This search looks among 11 crystals of space group Cmc2_1 for a maximum zone-centre phonon frequency without LO shift of 364 cm⁻¹ within 20 cm⁻¹. Each candidate is calculated in turn with r2SCAN in the unnamed code.

Below, each candidate is listed with its known mean atomic mass.

```
candidate	mean atomic mass (u)
YTaO4	55.64
VZn2N3	37.29
Ga3AsN2	52.02
CdHg2SeS2	109.45
Ag2SiTe3	104.44
Ti2N2O	27.95
Ga3SbN2	59.82
Ga2BP3	40.53
Si2N2O	20.04
Ga3PN2	44.69
ScTaO4	48.32
```

Guiding the choice is a rule from earlier results for crystals of space group Cmc2_1: as mean atomic mass rises, maximum zone-centre phonon frequency without LO shift mostly falls.

A first calculation on Ga3AsN2 yields 606 cm⁻¹.

Since the result is too high, Ga3SbN2 is chosen next for its higher mean atomic mass of 59.82 u, and it gives 581 cm⁻¹.

Since the result is above the target, Ag2SiTe3 is chosen next for its higher mean atomic mass of 104.44 u. Its result is 366 cm⁻¹.

The search is complete after three runs, since this crystal meets the target.